# Target c-axis product of resistivity and mean free path for LaCu2 (P6/mmm): search over pressure

The aim is to find the pressure at which the c-axis product of resistivity and mean free path of LaCu2 (P6/mmm) reaches 15.442 ×10⁻¹⁶ Ω m², within 0.080 ×10⁻¹⁶ Ω m². This is determined by calculations with PBEsol in Quantum ESPRESSO. Runs can be performed at 0, 1.5, 3, 4.5 and 6 GPa, and at no other setting.

The first run, at 0 GPa, gives 15.819 ×10⁻¹⁶ Ω m². The first run used the extreme setting at one end of the available range, and its value was already too high. Only settings on one side of it could therefore bring the value down, and the next run used 3 GPa, which gave 15.193 ×10⁻¹⁶ Ω m². A straight line through the last two runs reaches the target at about 1.8 GPa. The nearest available setting is 1.5 GPa, which gives 15.488 ×10⁻¹⁶ Ω m². This is within the tolerance, and the search was stopped after three runs.

The runs described above are given in the table below in chronological order.

| pressure (GPa) | c-axis product of resistivity and mean free path (×10⁻¹⁶ Ω m²) |
|---|---|
| 0 | 15.819 |
| 3 | 15.193 |
| 1.5 | 15.488 |